We want the shear strain between [100] and [001] at which Zr3Ga2 (P4/mbm) has a mean nearest-neighbour distance of 2.7082 Å, with a tolerance of 0.0008 Å. Each run is an r2SCAN calculation in VASP. The available settings are 0, +1.5, +3 and +4.5 %. Values between them cannot be run.

We start at 0 %. The result is 2.7140 Å. The result of the first run, made at the edge of the range of settings, was above the target. This leaves settings on one side only. Of these, +1.5 % is run next, with the result 2.7084 Å. This result is within the tolerance, and the search ends after two runs.